## The biaxial strain in the (001) plane at which TiO2 (P4_2/mnm) attains a prescribed minimum direct gap

The question considered here is which biaxial strain in the (001) plane brings the minimum direct gap of TiO2 (P4_2/mnm) to 1.808 eV, to within 0.006 eV. It is answered by calculations in CP2K with PBE. Runs were possible at -1.2, 0, +1.2 and +2.4 % only, and the discussion below is confined to these settings.

At 0 %, the initial calculation yields a value of 1.770 eV. The result is too low. Since one run alone does not indicate the direction in which to proceed, a further calculation follows at +1.2 %, which yields 1.808 eV. With this result, the target of 1.808 eV is met within the tolerance, and the search concludes after two runs.